For TiPtGe (half-Heusler), we look for the pressure that gives a minimum direct gap of 1.86 eV (within 0.01 eV). Calculations with LDA in FLEUR will tell us. The crystal structures were relaxed beforehand, with PBEsol. The available settings are 0, 3, 6 and 12 GPa. No values in between can be computed here.

The first run is at 0 GPa. It gives 1.78 eV. The first run sat at the edge of the available settings. Its result was too low, so every remaining candidate lies on one side. We try 3 GPa and get 1.81 eV.

Fit a straight line to the last two points. The target falls at roughly 8.0 GPa. So we run at 6 GPa, the nearest setting. We get 1.83 eV. A linear estimate from the last two runs puts the target near 10.5 GPa. We take the closest setting we have, 12 GPa. The result is 1.86 eV. This is close enough. At 12 GPa we get 1.86 eV, which meets the target. We needed four runs.